The goal is a density of 3.801 g/cm³ for Mg2Zn2TeSeS2 (P1), give or take 0.006 g/cm³. The question is what biaxial strain in the (001) plane gets there. We use PET-OMat-S calculations in UPET to find out. Runs were possible at a fixed set of settings only. These were -3, -2, -1 and 0 %.

At 0 %, the calculation gives 3.760 g/cm³. The current value is too low. Here the physics helps, since stretching a crystal usually lowers its density. The next setting is therefore -1 %. It gives 3.801 g/cm³. This is close enough to the target of 3.801 g/cm³. The search stops after two runs.